Target: a minimum direct gap of 2.78 eV (within 0.01 eV) for Si5SnC6 (R3). The strain along [1-100] under uniaxial stress is varied and each setting is calculated with GFN1-xTB in tblite. The answer is limited to the computed settings, which are -2.25, -1.5, -0.75 and 0 %.

The first run, at 0 %, gives 2.97 eV. A value above the target at the end of the range leaves only one direction open. The run with -0.75 % comes next and gives 2.91 eV. A linear estimate through the last two points gives about -2.38 %, so the next run is at -2.25 %. It yields 2.78 eV. The result lies within the tolerance, and the search stops here.